Selection of a crystal from crystals that contain silicon for a set Grüneisen parameter

The aim was to find which of 10 crystals that contain silicon had a Grüneisen parameter of 0.653, within 0.040. The Grüneisen parameter was calculated with PET-OMAD-S in UPET for one candidate at a time.

Previously calculated values of the formation energy for the candidates were as follows.

| candidate | structure | formation energy (eV/atom) |
|---|---|---|
| Cu2HgSiS4 | I-42m | -0.45 |
| VWSi4 | P4/mmm | -0.49 |
| SiGe3 | P-4m2 | 0.01 |
| Cu2HgSiSe4 | I-42m | -0.28 |
| Si2GeSn | P-4m2 | 0.10 |
| Si3C5 | P-43m | 0.14 |
| SiSn | P-6m2 | 0.13 |
| ZrPdSi | half-Heusler | -0.81 |
| SiC | P6_3mc | -0.27 |
| Hf4Si3GeS4 | I-42m | -1.24 |

Earlier work on crystals that contain silicon had shown a general tendency for a higher formation energy to accompany a smaller Grüneisen parameter, and the search followed this tendency.

The first calculation, for Cu2HgSiSe4, yielded 0.773. Being too high, the result led to the choice of SiC, a crystal with a higher formation energy of -0.27 eV/atom, which yielded 0.683. The crystal that met the target was SiC, with 0.683, found after two runs.